**Search for the biaxial strain in the (110) plane that gives KNaTa2O6 (P4/mmm) the wanted minimum direct gap**

Here the question is at what biaxial strain in the (110) plane the minimum direct gap of KNaTa2O6 (P4/mmm) comes to 2.318 eV within 0.010 eV, and it is answered by PBE calculations run in VASP. Only the settings -2.4, -1.2, 0, +1.2 and +2.4 % were accessible in the calculations.

Starting at 0 %, the calculation yields 2.337 eV. With the result too high and no direction yet known, a second calculation at +1.2 % gives 2.289 eV. For the neighbouring settings 0 % and +1.2 %, the results lie on either side of 2.318 eV, yet neither is close enough. The search therefore ends without a match. The nearest result, 2.337 eV, belongs to 0 %, and a linear estimate puts the target at about +0.5 %.